Which share of Si replaced by Ge gives Si3SnO8 (Pmmm) the wanted lattice parameter a

Here is how I found the share of Si replaced by Ge at which Si3SnO8 (Pmmm) has a lattice parameter a of 2.96 Å, to within 0.01 Å. All runs were done with PBE in CP2K 2026.2. Bear in mind that the calculations can be set up at 0, 33.3, 66.7 and 100 % and at no other settings.

The first run, at 0 %, gave 2.84 Å.

With the first run at the very end of the range and its value too low, there was just one direction left to go. 33.3 % came next and gave 2.90 Å.

A straight line through the last two runs reaches the target at about 67 %, and the nearest setting available is 66.7 %, which gave 2.96 Å.

Since this lies within the tolerance, the search was complete after three runs.